### Solving for the pressure at which CaTe (rock salt) reaches a target Poisson's ratio

The pressure is varied for CaTe (rock salt). The aim is a Poisson's ratio of 0.2531, with a tolerance of 0.0007. Quantum ESPRESSO 7.5 computes each run with PBEsol. Only the following settings can be computed: 0, 0.5, 1 and 1.5 GPa.

The search begins at 0 GPa. This gives 0.2397. An extreme setting was tried first. The value there is too low. Only one direction is left open. Setting 1 GPa is run next. It yields 0.2491.

From the last two runs, a straight line gives about 1.43 GPa. We take 1.5 GPa, the nearest setting. It returns 0.2533. That lies within the tolerance. The search took three runs.

The runs are summarized in the following table. They appear in the order in which they were carried out.

```
pressure (GPa)	Poisson's ratio
0	0.2397
1	0.2491
1.5	0.2533
```